**Search for the share of Pb replaced by Sn at which SrPb3 (Cu3Au type) reaches a given volume per atom**

Task: find the share of Pb replaced by Sn at which the volume per atom of SrPb3 (Cu3Au type) reaches 32.28 Å³, within 0.20 Å³. Each run calculates the volume per atom with PBE in VASP. Only the settings 0, 33.3, 66.7 and 100 % are available for runs.

The first run, at 33.3 %, gives 31.24 Å³.

To find the direction from a result that is too low, a second run is made at 0 %, giving 32.30 Å³. With this result inside the tolerance, the search for 32.28 Å³ is complete.